Adjusting pressure to reach a target volume per atom for Cd5SeS4 (R3m)

To identify the pressure giving a volume per atom of 25.968 Å³ (tolerance 0.100 Å³) for Cd5SeS4 (R3m), we performed PBE calculations in Quantum ESPRESSO 7.5 at several settings. Runs are available at 0, 2, 4 and 6 GPa and at no other settings.

The initial setting of 0 GPa results in 26.855 Å³. Given that pressure lowers the volume per atom, and that the value found so far is too high, the search continues at 4 GPa. The result there is 25.120 Å³. A linear estimate based on the last two points places the target near 2.0 GPa. We therefore ran at 2 GPa, the closest setting available, and obtained 25.910 Å³. With the target of 25.968 Å³ now matched within the tolerance, the search ends after three runs.

For completeness, the calculations are collected in the following table in chronological order.

```
pressure (GPa)	volume per atom (Å³)
0	26.855
4	25.120
2	25.910
```